This section looks for the pressure that brings the band gap of Cs2Pb2I3Cl3 (Pmm2) to 1.812 eV within 0.007 eV. Each run is a PBE calculation in VASP. Calculations are limited to this set: 0, 0.5, 1 and 1.5 GPa.

At 0 GPa, our first calculation gives 1.911 eV.

The first run, at the outermost setting, gave a value that is too high. With that, the search can only move in one direction. Next comes 0.5 GPa, with a result of 1.857 eV.

Drawing a straight line through the last two results, the target lies near 0.92 GPa. The nearest available setting, 1 GPa, gives 1.814 eV.

This value is close enough to the target, and we stop after three runs.